# Choosing from crystals of space group P4/mmm on the basis of transverse speed of sound

Candidates are drawn from 11 crystals of space group P4/mmm, and for each in turn the transverse speed of sound is calculated with PBEsol in VASP. The aim is a value of 3.34 km/s, within 0.10 km/s.

The mean atomic mass of each candidate is already known and is listed below.

| candidate | mean atomic mass (u) |
|---|---|
| InAuSn2 | 137.3 |
| TiTaGe2 | 93.5 |
| Na2BrF | 36.2 |
| CoIr | 125.6 |
| Y3Zn2Pd | 84.0 |
| NbPtRh2 | 123.5 |
| ZrTiN2 | 41.8 |
| Zr2CN | 52.1 |
| SiGePb6O2 | 137.6 |
| Mg4GePb | 62.8 |
| GaPt5P | 153.7 |

The choice is guided by earlier results for crystals of space group P4/mmm, in which a higher mean atomic mass is mostly accompanied by a lower transverse speed of sound.

Zr2CN is taken first. Its transverse speed of sound is 5.05 km/s. The value lies above the target, so NbPtRh2, whose mean atomic mass of 123.5 u is higher, is calculated next, giving 3.30 km/s. With the target of 3.34 km/s met within the tolerance, the search ends here, after two runs, with this crystal.